Which biaxial strain in the (0001) plane brings the elastic constant C11 of MgCN2 (R-3m) to a set value?

For MgCN2 (R-3m), find the biaxial strain in the (0001) plane that gives an elastic constant C11 of 159.48 GPa, to within 2.00 GPa. You compute each setting with PBEsol in Quantum ESPRESSO 7.5. You can run the calculation only at -1.2, 0, +1.2 and +2.4 %.

A first calculation at 0 % gives 147.37 GPa. This lies too low. To learn which way the value moves, a second run at +1.2 % follows, giving 136.15 GPa. A straight line through the two latest points meets the target at roughly -1.3 %. At -1.2 %, the nearest setting, the result is 159.18 GPa. This lies within the tolerance, so the search stops.